The question is simple: for which biaxial strain in the (001) plane does the density of TaNbAsP (Pmm2) come to 9.546 g/cm³, within a margin of 0.020 g/cm³? Calculations with r2SCAN in VASP 6.6.1 supply the answer. Any answer has to come from a short list, since runs are available at -1.5, -0.75, 0, +0.75 and +1.5 % and nowhere in between.

The opening run is made at 0 % and returns 9.467 g/cm³. Because stretching a crystal usually lowers its density, a value that is too low points towards -0.75 %. Running that setting yields 9.544 g/cm³. Close enough to the target of 9.546 g/cm³, that result ends the search.